Here is how I found the pressure at which KYS2 (R-3m) has a density of 3.06 g/cm³, to within 0.01 g/cm³. All runs were done with RPBE in VASP 6.6.1. Runs are possible only at 0, 1, 2 and 3 GPa, so that is the set of settings to choose from.

The first run, at 1 GPa, gave 2.99 g/cm³.

The value so far was too low, and since pressure raises the density, the next setting had to lie on the side that corrects this. I chose 3 GPa, which gave 3.12 g/cm³.

Drawing a straight line through the last two results puts the target at roughly 2.1 GPa. The closest setting I could use was 2 GPa, and there the result was 3.06 g/cm³.

Since this lies within the tolerance, the search was complete after three runs.